Picking a crystal by its minimum direct gap: a look at films with (100) faces that contain oxygen

Which of 14 films with (100) faces that contain oxygen has a minimum direct gap of 2.326 eV, within 0.090 eV? To find out, we calculate the minimum direct gap with PBEsol in VASP, one candidate at a time.

The mean nearest-neighbour distance of every candidate is known from previous calculations. Here they are:

```
candidate	crystal structure	film	mean nearest-neighbour distance (Å)
GeO2(100)	rutile	6.6 Å	1.85
ZrTiO4(100)	C2/m	12.1 Å	1.91
GeSnO4(100)	Cmmm	9.7 Å	1.91
LaBiSe2O(100)	P4/nmm	4.1 Å	2.49
SnO2(100)	–	11 Å, O at the surface	2.04
CaTiO3(100)	Pnma	5.4 Å	1.93
HfSiO4(100)	P4/nbm	5.0 Å	1.74
GaPO4(100)	I-4	4.9 Å	1.58
Zn2GeSn2O8(100)	C2/m	5.2 Å	1.93
HfTiO4(100)	C2/m	10.0 Å	1.96
Sr2HfTiO6(100)	I4/m	8.4 Å	2.04
SnSiO4(100)	I-4	5.3 Å	1.71
RbO(100)	Immm	6.2 Å	2.13
ZrSeO(100)	P4/nmm	5.5 Å	2.31
```

The choice is guided by a pattern seen earlier in films with (100) faces that contain oxygen. Those whose mean nearest-neighbour distance is larger mostly have a smaller minimum direct gap.

1. The first candidate is LaBiSe2O(100), with a minimum direct gap of 1.047 eV.
2. The value lies below the target. A crystal with a smaller mean nearest-neighbour distance should help, so ZrSeO(100) (2.31 Å) is next, giving 0.814 eV.
3. Contrary to the rule of thumb, ZrSeO(100) takes us further from the target. The mean nearest-neighbour distance is clearly not the whole story, but the search continues. Since the value falls short, we look for a smaller mean nearest-neighbour distance and choose SnO2(100), with 2.04 Å. Its result is 1.222 eV.
4. The result is below the target, so we turn to a crystal with a smaller mean nearest-neighbour distance, namely GeO2(100) (1.85 Å), which gives 2.410 eV.

With this result, the search is over: this is the crystal we wanted, found after four runs.